Searching crystals of space group P4_2/nmc for a target maximum zone-centre phonon frequency without LO shift

Among 9 crystals of space group P4_2/nmc, I looked for one with a maximum zone-centre phonon frequency without LO shift of 300.4 cm⁻¹, within 20.0 cm⁻¹. I calculated the maximum zone-centre phonon frequency without LO shift with PET-MAD-S 1.6+D3(BJ) in UPET, one candidate at a time.

The table below lists the mean nearest-neighbour distance of each candidate, taken from earlier calculations.

```
candidate  mean nearest-neighbour distance (Å)
SnS2                                    2.4129
SnO2                                    2.0192
SiS2                                    2.1475
PbS2                                    2.5370
TiO2                                    1.8801
ZrO2                                    2.0697
HgBr2                                   2.6503
GeS2                                    2.2346
HfO2                                    2.0559
```

In my earlier results for crystals of space group P4_2/nmc, those with a larger mean nearest-neighbour distance mostly have a lower maximum zone-centre phonon frequency without LO shift. I used this to guide the choice, but only within crystals of space group P4_2/nmc.

The search began with ZrO2, which gave a maximum zone-centre phonon frequency without LO shift of 653.2 cm⁻¹. The result was above the target, so the next run was SnS2, with its larger mean nearest-neighbour distance of 2.4129 Å. It gave 381.5 cm⁻¹. The last two results place the target at a mean nearest-neighbour distance of about 2.5153 Å on a straight line. Nearest among the remaining crystals is PbS2 (2.5370 Å), which gave 307.5 cm⁻¹. Since this result is within the tolerance, I stopped here. This is the crystal the search was for.